The task is to find the biaxial strain in the (001) plane that puts the band gap of WMo3O12 (Pm) at 1.340 eV, with a tolerance of 0.020 eV. We calculate with rev-vdW-DF2, using VASP. The available settings are -0.75, 0, +0.75 and +1.5 %. There are no runs at any other setting.

We start at -0.75 %. That gives 1.214 eV. We started at one end of the settings and landed too low. So the search continues on the only side left, with +0.75 %, giving 1.462 eV.

Draw a straight line through the last two points: it hits the target near +0.01 %. We take 0 %, the closest setting, and get 1.343 eV. Inside the tolerance. The search finishes after three runs.